Which of 12 crystals that contain germanium has a band gap of 1.380 eV, within 0.020 eV? The band gap is calculated with PBE0 in PySCF 2.15.1, one candidate at a time. Before these calculations, the structures had been relaxed with a different method, r2SCAN.

Known mean atomic masses of the candidates:

```
candidate         structure  mean atomic mass (u)
KGeI3      cubic perovskite                    98
Si7Ge                 P-43m                    34
Si3Ge5                P-43m                    56
Si3Ge                  Fmm2                    39
HfGeO4                P-4m2                    53
Si7Ge                  Amm2                    34
Si3Ge                 P-4m2                    39
Ge2TeS                   Cm                    76
SiGe               wurtzite                    50
SiGe2Sn                  Cm                    73
SiGe3                 P-6m2                    61
SiGe3                  P3m1                    61
```

For crystals that contain germanium, earlier results suggest that a higher mean atomic mass usually comes with a smaller band gap, so the choice follows that trend. First, Si7Ge (P-43m) is calculated, with a band gap of 1.653 eV. Since the value exceeds the target, we turn to a crystal with a higher mean atomic mass, Si3Ge (Fmm2) (39 u). Its result is 1.390 eV. The search ends here after two runs: this crystal meets the target.